Among 10 silver-doped crystals, I searched for one with a substitution energy of 4.503 eV, within 0.200 eV. The calculations used PBEsol in VASP, one candidate per run.

From earlier calculations we have the distance to the site's neighbours for each candidate:

\begin{tabular}{lrrr}
\hline
candidate & crystal structure & defect & mean distance to neighbours (Å) \\
\hline
LiTlNi2 & P6\_3/mmc & Ag-doped, cell of 24 atoms & 2.557 \\
Rh2IrSn & I4/mmm & Ag-doped, cell of 32 atoms & 2.827 \\
LiPd & CsCl type & Ag-doped, cell of 32 atoms & 2.596 \\
Zn7Mo & Fm-3m & Ag-doped, cell of 32 atoms & 2.732 \\
ZnSnP2 & I-42d & Ag-doped, cell of 32 atoms & 2.424 \\
Al2CdSe4 & I-4 & Ag-doped, cell of 35 atoms & 2.579 \\
RuB2 & Pmmn & Ag-doped, cell of 48 atoms & 2.268 \\
ScZnAlO4 & R3m & Ag-doped, cell of 28 atoms & 2.172 \\
CuSe2 & Pnnm & Ag-doped, cell of 24 atoms & 2.676 \\
CdTe & zinc blende & Ag-doped, cell of 32 atoms & 2.731 \\
\hline
\end{tabular}

Earlier results tell us something about silver-doped crystals. When the distance to the site's neighbours is larger, the substitution energy is mostly lower. I relied on that. The first candidate is Ag-doped Zn7Mo. Its substitution energy comes out as -0.192 eV. That is too low. So the next candidate has a smaller distance to the site's neighbours: Ag-doped RuB2, at 2.268 Å. It gives 4.539 eV. This is the one. The search among the crystals stops here.